The task is to find the biaxial strain in its plane at which InBiBr6 (single layer) has an electron affinity of 4.18 eV, to within 0.01 eV. Calculations with PBE, run in Quantum ESPRESSO, are used for this. The structures used here come from an earlier relaxation with PBEsol. The admissible settings are 0, +1.2, +2.4 and +4.8 %, and no values between them are computed.

The first run, at 0 %, gives 4.11 eV. An extreme setting was used first, and the value it produced is below the target. Because no setting lies further out, the search proceeds inward to +1.2 %, which gives 4.14 eV. A straight line through the last two points puts the target near +2.8 %. We run at +2.4 %, the nearest available setting, and obtain 4.18 eV. The target is reached within the tolerance after three runs, and the search ends here.